At what strain along [001] under uniaxial stress would the mean nearest-neighbour distance of Fe2NiPt (P4mm) reach 2.536 Å, within 0.001 Å? Calculations with PBEsol in VASP 6.6.1 were used to find out. Only a fixed set of settings was available for the simulations: 0, +1, +2 and +3 %.

At 0 %, the starting point, the result was 2.527 Å. With the current value too low, the search drew on a basic fact: stretching a crystal usually moves its atoms apart. Following it, the next run was made at +2 % and gave 2.533 Å.

Fitting a straight line to the last two runs gave an estimate of about +3.0 %. The closest available setting was +3 %, and it yielded 2.536 Å. The run at +3 % gave 2.536 Å, close enough to 2.536 Å, and the search ended after three runs.